Finding a wanted bulk modulus among crystals of space group P4/mmm

The task is to identify, from 10 crystals of space group P4/mmm, a crystal whose bulk modulus equals 220 GPa within 8 GPa. I proceed candidate by candidate, calculating the bulk modulus with PBEsol in GPAW 26.7.0.

From earlier calculations, the mean nearest-neighbour distance of each candidate is already known. I list these values in the following table.

```
candidate   mean nearest-neighbour distance (Å)
K2LiInCl6                                 2.627
CaMgS2                                    2.720
SrMgS2                                    2.830
TiAl2Rh                                   2.744
YScAl2O6                                  1.970
HfTiB2                                    2.328
Cs2LiInCl6                                2.690
Rb2LiInCl6                                2.655
Mg2ZnCdO4                                 2.197
TaNbC2                                    2.216
```

Among crystals of space group P4/mmm, a larger mean nearest-neighbour distance has mostly gone together with a lower bulk modulus in earlier results, and I let this guide my choice.

I began with CaMgS2, for which the bulk modulus comes out as 68 GPa. This is too low, so I turned to a crystal with a smaller mean nearest-neighbour distance: HfTiB2, whose mean nearest-neighbour distance is 2.328 Å. It gives 180 GPa. From the last two results, a linear estimate gives a mean nearest-neighbour distance of about 2.188 Å for the target. The candidate left with the closest mean nearest-neighbour distance is Mg2ZnCdO4 (2.197 Å), and it gives 161 GPa. The result for Mg2ZnCdO4 does not follow the rule of thumb and lies further from the target. The mean nearest-neighbour distance is therefore not the only factor, and I continue. Since the value falls short of the target, the next candidate should have a smaller mean nearest-neighbour distance. I chose YScAl2O6 (1.970 Å) and obtained 216 GPa. I stop here, since this crystal meets the target of 220 GPa.